Which of 11 crystals of two elements has a volume per atom of 40.23 Å³, within 1.00 Å³? Candidates are calculated one by one with PBE in VASP.

Known mean atomic mass for each candidate:

```
candidate     structure  mean atomic mass (u)
Ba3Co        Cu3Au type                   118
Rb2Cu            P6/mmm                    78
Sc4Al          P6_3/mmc                    41
GaH2           fluorite                    24
LiBe4            P4/mmm                     9
Be2N       antifluorite                    11
NbTe             P6/mmm                   110
AsI              P4/mmm                   101
LiF                C222                    13
ZrH2             P4/mmm                    31
Ti4C             I4/mmm                    41
```

Earlier results for crystals of two elements show that a higher mean atomic mass mostly comes with a larger volume per atom. This guides the choice of candidate.

1. Starting with LiF, the volume per atom comes out as 9.28 Å³.
2. The result is below target, so NbTe, with a higher mean atomic mass of 110 u, is next. It gives 23.75 Å³.
3. This lies below the target. A crystal with a higher mean atomic mass is tried next: Ba3Co, at 118 u. The result is 40.00 Å³.

Target met. This crystal ends the search after three runs.